### Search over biaxial strain in the (110) plane for a target density in RuSi (P2_13)

Goal: find the biaxial strain in the (110) plane at which the density of RuSi (P2_13) reaches 8.057 g/cm³, within 0.010 g/cm³. Calculations with RPBE in VASP are used to answer this. Of all possible settings, only -0.75, 0, +0.75 and +1.5 % can be used in a run.

First run at 0 %: 7.976 g/cm³.

With the value too low and the fact that stretching a crystal usually lowers its density, -0.75 % is the next setting to run. It yields 8.055 g/cm³.

Close enough to 8.057 g/cm³. Done after two runs.